The question is which biaxial strain in the (0001) plane gives NbN (WC type) a volume per atom of 10.06 Å³, within 0.04 Å³. Runs at several settings with r2SCAN in GPAW 26.7.0 answer it. For reference, the available settings are -4.5, -3, -1.5 and 0 %, and no others.

Starting at 0 %, the calculation gives 10.82 Å³. The value so far is too high. Since stretching a crystal usually gives it more volume, the next run moves to −3 %, which gives 10.29 Å³. From the last two runs, a linear estimate gives roughly −4.3 %. The next run is at −4.5 %, the nearest available setting, with a result of 10.04 Å³. With this, the target of 10.06 Å³ is reached within the tolerance, and no further runs are needed.

For reference, the runs above are collected below in the order they were made.

```
strain (%)  volume per atom (Å³)
0                          10.82
−3                         10.29
−4.5                       10.04
```